You wanted to know what strain along [001] under uniaxial stress brings the transverse strain of ZnCd5SeS5 (P2) to 0.592 %, give or take 0.100 %. I ran SevenNet-l3i5 calculations in SevenNet to find out. We can run at -3, -1.5, +1.5 and +3 %, but not at anything in between or beyond those.

At -3 %, the starting point, the result was 1.208 %.

Because a crystal that is stretched in one direction usually shrinks across it, a value that is too high tells you which side of the range to search. I therefore went to +1.5 % and got -0.599 %.

Going by a straight line through the two most recent runs, the target should lie near -1.5 %. I used the nearest available setting, -1.5 %, which gave 0.604 %.

That falls within the tolerance, so no further runs were needed.